The 14 crystals that contain strontium are searched for a bulk modulus of 66.7 GPa, within 4.0 GPa, by calculating one candidate at a time with MACE-MPA-0 in MACE.

Earlier calculations give the following values of mean nearest-neighbour distance for the candidates:

```
candidate,structure,mean nearest-neighbour distance (Å)
Sr4TaNbAl2O12,I4/mmm,2.11
SrNbSeO2,P4/mmm,2.34
Sr2CdOsO6,Fm-3m,2.16
SrMgCuAs2,P3m1,2.70
Sr5Se4O,I4/mmm,2.88
SrNb2PbO6,P4/mmm,2.21
Sr4Au3PtAs4,P6_3/mmc,2.81
SrHfFe2O6,R3,2.05
BaSrHfSnO6,P4/nmm,2.24
SrZrCO,P3m1,2.19
Sr2Pd4SbAs2P,P4mm,2.70
SrHfNi2Sb2,R3m,2.64
SrMgO2,Pnma,2.15
SrCaZr2O6,Cmmm,2.20
```

Earlier results for crystals that contain strontium show that a larger mean nearest-neighbour distance mostly goes with a lower bulk modulus. This guides the choice among the candidates. The search starts with Sr4Au3PtAs4, whose bulk modulus comes out as 59.8 GPa. To bring the value up, SrMgCuAs2 with a smaller mean nearest-neighbour distance (2.70 Å) is calculated next: 49.0 GPa. The result for SrMgCuAs2 goes the wrong way, showing that mean nearest-neighbour distance is not all that counts. The search continues. To bring the value up, SrHfNi2Sb2 with a smaller mean nearest-neighbour distance (2.64 Å) is calculated next: 64.1 GPa. This crystal meets the target 66.7 GPa within the tolerance and ends the search after three runs.